### Worked example: tuning the in-plane stress of MgZn7O8 (Cm) through the biaxial strain in the (100) plane

For MgZn7O8 (Cm), we look for the biaxial strain in the (100) plane at which the in-plane stress comes to 2.92 GPa, allowing a deviation of 0.30 GPa. Each run uses rigid-ion Morse in LAMMPS 22 Jul 2025. Calculations are available only at the following settings: -1.6, -0.8, +0.8 and +1.6 %.

A first calculation at −1.6 % returns −2.93 GPa. So far the result is too low. We know that more stretching needs more tensile stress. Following that, the next run uses +0.8 % and yields 1.48 GPa.

Fitting a straight line to the last two results puts the target at roughly +1.58 %. Running at +1.6 %, the nearest setting, gives 2.94 GPa. This is within the tolerance, so the search ends.